The formation energy of 10 crystals that contain strontium is not yet known. One with -3.53 eV/atom, within 0.10 eV/atom, is wanted. They are calculated one at a time with LAK in VASP 6.6.1. For each candidate, the volume per atom is already known from earlier calculations. The values follow.

```
candidate,volume per atom (Å³)
SrO (rock salt),17.641
SrLiZrNbO6 (F-43m),13.504
Sr2ZrTiO6 (Fm-3m),13.356
BaSrCd2 (Heusler),38.544
Sr3Si2Sb4 (C2/c),34.265
Sr2Ti2O5 (P4/mmm),13.420
BaSrPb2O6 (Imm2),15.864
Sr2CaAsBr3 (P4/mmm),33.912
SrHfSe3 (cubic perovskite),28.676
SrZrO3 (R3m),14.623
```

For crystals that contain strontium, earlier results link volume per atom and formation energy. A larger volume per atom usually comes with a higher formation energy. The next candidate is chosen on this basis. The first candidate is SrHfSe3. Its formation energy comes out at -1.56 eV/atom. The result lies above the target. Next is Sr2Ti2O5, with a smaller volume per atom of 13.420 Å³. It gives -3.22 eV/atom. That is too high. The next candidate has a smaller volume per atom. It is Sr2ZrTiO6, at 13.356 Å³, and it gives -3.56 eV/atom. This crystal is the one sought. No further candidates need checking.